Which biaxial strain in the (001) plane gives LaPd3 (Cu3Au type) a volume per atom of 17.47 Å³? We accept results within 0.03 Å³. The calculations use the unnamed code with PBEsol. Only a fixed set of settings can be used. These are -3.6, -2.4, -1.2 and 0 %.

At 0 %, the first run gives 17.88 Å³. From physics we know that stretching a crystal usually gives it more volume. The current value is too high, so we move to -2.4 %. The result is 17.48 Å³. The value matches 17.47 Å³ within the tolerance, and no further run is needed.